### Control of strain normal to the plane in Bi2Te3 (R-3m) by biaxial strain in the (0001) plane

The aim is to find the biaxial strain in the (0001) plane at which Bi2Te3 (R-3m) has a strain normal to the plane of -0.826 %, within 0.200 %. The strain normal to the plane is calculated with PBE+D3(BJ) in Quantum ESPRESSO 7.5. The available settings are limited to -1.5, -0.75, +0.75 and +1.5 %.

The search begins at +1.5 %, with a result of -1.621 %. The value so far is too low. Since a crystal that is stretched in a plane usually gets thinner across it, the next setting is -0.75 %, which gives 0.792 %. Drawing a straight line through the last two results gives about +0.76 % for the target. We use +0.75 %, the nearest available setting, and obtain -0.813 %. The result lies within the tolerance, so the search stops here.

The complete sequence of runs described above is given in the following table.

| strain (%) | normal strain (%) |
|---|---|
| 1.5 | -1.621 |
| -0.75 | 0.792 |
| 0.75 | -0.813 |